The question: which of 9 crystals of space group C222 that contain oxygen has a density of 7.48 g/cm³, within 0.10 g/cm³? We calculate the density with r2SCAN in VASP, one candidate at a time. The mean atomic mass is already known for every candidate, as listed below.

\begin{tabular}{lr}
\hline
candidate & mean atomic mass (u) \\
\hline
Sc2TaNbO8 & 40.98 \\
MgZn5O6 & 37.27 \\
ZrSi2O6 & 27.04 \\
HfTi2VO8 & 37.76 \\
ZrHf3O8 & 62.89 \\
ZrHf2O6 & 60.47 \\
Zr3MoO8 & 41.47 \\
TiV3O8 & 27.39 \\
Ti2CO6 & 22.64 \\
\hline
\end{tabular}

Earlier results for crystals of space group C222 that contain oxygen show that those with a higher mean atomic mass mostly have a higher density. We use this to guide the choice. Our first calculation, for TiV3O8, gives 4.15 g/cm³. The value is too low. Going to a higher mean atomic mass, the next candidate is ZrHf2O6 at 60.47 u, giving 4.07 g/cm³. The result for ZrHf2O6 moved away from the target, against the rule of thumb, so the mean atomic mass is not all that counts. We carry on with the search. Since the result is below the target, we pick ZrHf3O8, with a higher mean atomic mass of 62.89 u. Result: 7.48 g/cm³. This is the crystal we were looking for, found after three runs.